At which biaxial strain in the (001) plane does the mean nearest-neighbour distance of V3Sn (Pm-3n) reach 2.5199 Å, within 0.0020 Å? Calculations with PET-OMat-S in UPET answer this. The calculations can be done at 0, +0.5, +1 and +1.5 % only.

At 0 %, the first run yields 2.5548 Å.

The search started from an extreme setting. That run gave a value that was too high. All remaining settings therefore lie on one side. The next choice was +1 %, which gave 2.5204 Å. The result lies within the tolerance. No further runs are needed.